# Matching a set band gap within crystals that contain selenium

One candidate at a time, the band gap of 11 crystals that contain selenium is calculated with PBE0@PBE in GPAW 26.7.0 until one comes to 3.29 eV, within 0.06 eV. Before these calculations, all structures were relaxed with PBE. Each candidate's mean atomic mass is available in advance, as listed here.

```
candidate	mean atomic mass (u)
Zn3CdTe2SeS (Cm)	84.3
ZnCd5Se5S (Pm)	87.9
Zn8Te3Se3S2 (Pm)	75.4
CaMgTeSe (R3m)	67.7
ZrPbSeO2 (P4mm)	81.9
Mg4Te2SeS (Pm)	57.9
ZnCd2HgSe4 (Cm)	100.8
BeCd3Te2Se2 (P3m1)	94.9
Mg3Cd3Se4S2 (Cm)	65.8
Zn5CdSe6 (P3m1)	76.1
Mg2Zn2Te3Se (Pmm2)	80.1
```

Among crystals that contain selenium, a higher mean atomic mass mostly goes with a smaller band gap, according to earlier results. The search uses this.

First calculated: ZnCd2HgSe4, at 1.51 eV. To bring the value up, CaMgTeSe is taken next, with a lower mean atomic mass of 67.7 u. It gives 3.28 eV. This is the crystal that was looked for, after two runs.